The task is to find the strain along [001] under uniaxial stress at which the band gap of Nb2O5 (C2/m) reaches 2.65 eV, within 0.02 eV. r2SCAN calculations in the unnamed plane-wave code provide the answer. The setup permits calculations at -3, -2, -1 and 0 % and at no other settings.

The search begins at 0 %, which gives 2.73 eV. The search opens at the extreme end of the range, and the result there is too high. That leaves settings on one side only. We run -2 % next and obtain 2.54 eV. From the last two runs, a linear estimate gives about -0.8 %. The closest setting is -1 %, and it gives 2.64 eV. That meets the target of 2.65 eV within the tolerance, and the search stops.